## Which thickness of a film with (110) faces brings the electron affinity of HgTe (zinc blende) to its target value

The question for this part of the work was at what thickness of a film with (110) faces the electron affinity of HgTe (zinc blende) comes to 3.599 eV, within 0.040 eV. We answered it with HSE06 calculations in VASP. The geometries entering these calculations come from an earlier relaxation with PBE. The calculations could only be carried out at 4.7, 7, 9.4 and 11.7 Å, so the answer has to be read from these settings.

The search opened with a run at 11.7 Å, which gave 4.445 eV. Since the first result was too high and had come from a setting at the edge of the range, every remaining candidate lay on a single side of it. The search moved to 7 Å, and this run gave 4.080 eV. Since the previous step moved the right way without reaching the target, the next run was placed further on, at 4.7 Å, giving 3.606 eV. This lies within the tolerance, so the search ended here after three runs.